**Screening films with (100) faces for a target ionisation energy**

This search goes through 13 films with (100) faces to find one with an ionisation energy of 4.991 eV within 0.100 eV. The calculations use PBE in VASP, one crystal at a time. The table below gives the mean nearest-neighbour distance of the candidates, as obtained in earlier calculations.

```json
[
  {"candidate": "Cd3TeSeS(100)", "crystal structure": "Imm2", "film": "6.6 Å", "mean nearest-neighbour distance (Å)": 2.62},
  {"candidate": "Al3As2P(100)", "crystal structure": "I-4m2", "film": "8.0 Å", "mean nearest-neighbour distance (Å)": 2.41},
  {"candidate": "ZrTiO4(100)", "crystal structure": "P-42_1m", "film": "7.2 Å", "mean nearest-neighbour distance (Å)": 1.92},
  {"candidate": "In5Sb2As3(100)", "crystal structure": "Imm2", "film": "9.0 Å", "mean nearest-neighbour distance (Å)": 2.70},
  {"candidate": "ZnSnO3(100)", "crystal structure": "C2/m", "film": "6.3 Å", "mean nearest-neighbour distance (Å)": 1.98},
  {"candidate": "Ga2AsP(100)", "crystal structure": "Pmn2_1", "film": "7.9 Å", "mean nearest-neighbour distance (Å)": 2.38},
  {"candidate": "ZrHfTi2O8(100)", "crystal structure": "I-4m2", "film": "6.8 Å", "mean nearest-neighbour distance (Å)": 1.87},
  {"candidate": "Al5As2P3(100)", "crystal structure": "Imm2", "film": "5.9 Å", "mean nearest-neighbour distance (Å)": 2.38},
  {"candidate": "Na2Ag2TeO(100)", "crystal structure": "Cmm2", "film": "16.3 Å", "mean nearest-neighbour distance (Å)": 2.21},
  {"candidate": "Zn3Cd2TeSe4(100)", "crystal structure": "Imm2", "film": "8.5 Å", "mean nearest-neighbour distance (Å)": 2.52},
  {"candidate": "LaNbSi2O8(100)", "crystal structure": "I-4m2", "film": "3.5 Å", "mean nearest-neighbour distance (Å)": 1.73},
  {"candidate": "SnO2(100)", "crystal structure": "Pbcn", "film": "7.2 Å", "mean nearest-neighbour distance (Å)": 2.03},
  {"candidate": "MgAgSb(100)", "crystal structure": "P4/nmm", "film": "4.5 Å", "mean nearest-neighbour distance (Å)": 2.85}
]
```

Among films with (100) faces, a larger mean nearest-neighbour distance has mostly gone together with a lower ionisation energy in earlier results. The search uses this as a guide.

The search begins with Zn3Cd2TeSe4(100). Its calculated ionisation energy is 5.512 eV.

To bring the value down, we go to a larger mean nearest-neighbour distance. The candidate In5Sb2As3(100), at 2.70 Å, gives 4.756 eV.

From a linear estimate through the last two results, the target lies near a mean nearest-neighbour distance of 2.64 Å. The closest remaining candidate is Cd3TeSeS(100), at 2.62 Å, which gives 5.374 eV.

Taken together, the results and the search rule indicate that the wanted crystal should have a mean nearest-neighbour distance in the range from 2.62 Å to 2.70 Å. None of the untried candidates has a mean nearest-neighbour distance in this range, so the search stops here. Of all crystals computed, In5Sb2As3(100) came closest, with 4.756 eV.